The question here is at which biaxial strain in the (0001) plane the volume per atom of TaWMoS6 (P3m1) reaches 19.29 Å³, within 0.04 Å³. We answer it with rVV10 calculations in Quantum ESPRESSO 7.5. The settings we can run are -1.5, -0.75, 0, +0.75 and +1.5 %, and those are the only ones available to us.

A first run at −0.75 % gives 18.67 Å³. The result is too low. It helps to recall that stretching a crystal usually gives it more volume. Following that, we try 0 %, which gives 18.87 Å³. A straight line through the last two runs reaches the target at about +1.57 %. The nearest setting we can use is +1.5 %, and it gives 19.30 Å³. That is within the tolerance, and the search stops after three runs.